Searching crystals of 5 elements for a chosen effective electron mass

Among 11 crystals of 5 elements, one with an effective electron mass of 2.228 mₑ within 0.020 mₑ is the goal. We compute the effective electron mass candidate by candidate with PBEsol+U in VASP. For each candidate, earlier calculations already provide the band gap. The following table summarises these values.

| candidate | structure | band gap (eV) |
|---|---|---|
| ZrHfTiGeO8 | P222 | 3.09 |
| ZnAl2Ga2CdO8 | Imm2 | 2.59 |
| Mg2ZnHgTeS3 | Cm | 1.34 |
| Mg2ZnHgTe3S | Cm | 1.02 |
| ZnAl3GaCdO8 | R3m | 2.91 |
| MgZnAlCuTe4 | I-4 | 1.64 |
| Mg2ZnHgTe2S2 | Fmm2 | 0.95 |
| BaSrZnTeO6 | F-43m | 1.09 |
| ZnAlGa3CdO8 | R3m | 2.32 |
| BaSrZrTiO6 | F-43m | 2.72 |
| MgZnSiGeP4 | I-4 | 1.23 |

For crystals of 5 elements, earlier results link a larger band gap to a larger effective electron mass in most cases, and the search relies on this link.

For the first candidate, Mg2ZnHgTeS3, the calculation gives 0.162 mₑ.

Too low, so we pick a crystal with a larger band gap. The choice is ZrHfTiGeO8, at 3.09 eV, which gives 2.224 mₑ.

The search therefore ends with this crystal, after two runs.